Which of these 11 crystals that contain tin has a volume per atom of 26.08 Å³, within 0.50 Å³? To answer that, the candidates were calculated one at a time with r2SCAN+rVV10 in VASP.

Before starting, we already had the mean atomic mass for all candidates, given in the following table.

| candidate | structure | mean atomic mass (u) |
|---|---|---|
| SiSn | R3m | 73.40 |
| MoSnS4 | P3m1 | 57.15 |
| GeSnTeSe | Pmc2_1 | 99.48 |
| ReSnTe2Se2 | Pm | 119.68 |
| Sn8TeS7 | Cm | 81.36 |
| GeSnSe2 | P2_1/c | 87.32 |
| WSnSe2S2 | P3m1 | 87.44 |
| TiSnPb2O6 | Fm-3m | 67.70 |
| GeSnPb2 | P-4m2 | 151.44 |
| Ge5Sn3Se4S4 | Pm | 72.71 |
| MgGeSn4O6 | Pmm2 | 55.65 |

For crystals that contain tin, earlier results suggest a trend: the mean atomic mass and the volume per atom tend to rise together, so those with a higher mean atomic mass mostly have a larger volume per atom. This guides which one to pick.

The first candidate is GeSnPb2, and its volume per atom comes out at 34.89 Å³. This is more than the target, which points toward a lower mean atomic mass. ReSnTe2Se2, with 119.68 u, gives 25.76 Å³. This crystal is the answer, since its result is within the tolerance of the target.